The question is which of 10 crystals that contain tantalum has a density of states near the Fermi level of 1.00 states/eV per atom, within 0.03 states/eV per atom. I calculate the density of states near the Fermi level with r2SCAN in VASP, one candidate at a time.

The mean atomic mass is known for all candidates, as listed below.

| candidate | structure | mean atomic mass (u) |
|---|---|---|
| TaRuPb2O6 | P4/mmm | 79.24 |
| TaMoSiC | R3m | 79.25 |
| Ta3Ge | Pm-3n | 153.87 |
| TaW3 | Cu3Au type | 183.12 |
| TaSi2C3 | I-4m2 | 45.53 |
| TaSnS2 | P6_3/mmc | 90.94 |
| Ta2W2CN | P2/m | 125.93 |
| Ba2TaPO6 | P4/mmm | 58.26 |
| Ta2Al3Co | R-3m | 83.63 |
| Ta4CN3 | Pm-3m | 97.23 |

For crystals that contain tantalum, earlier results show the mean atomic mass and the density of states near the Fermi level mostly rising together. I use this to pick the next candidate. The first candidate is TaMoSiC, with a density of states near the Fermi level of 0.77 states/eV per atom. The value is too low. Next is Ta4CN3, with a higher mean atomic mass of 97.23 u, and it gives 0.41 states/eV per atom. Ta4CN3 breaks the rule of thumb and lands further from the target. The mean atomic mass is only part of it. Since the result lies below the target, I pick Ta3Ge, whose mean atomic mass is higher at 153.87 u. It gives 1.00 states/eV per atom. It falls within the tolerance, so this crystal is the one, found after three runs.